We want the pressure at which the mean nearest-neighbour distance of CdO (rock salt) reaches 2.372 Å, within 0.002 Å, and we find it with PBE calculations in CP2K. We can only run calculations at 0, 2, 4, 6 and 8 GPa, so those are the settings we have to work with.

Running first at 0 GPa, we get 2.396 Å. Right now we are too high. Here the physics helps: pressure usually brings the atoms closer together. That points us to 4 GPa, which gives 2.372 Å. Close enough: the result sits within the tolerance, so the search ends here.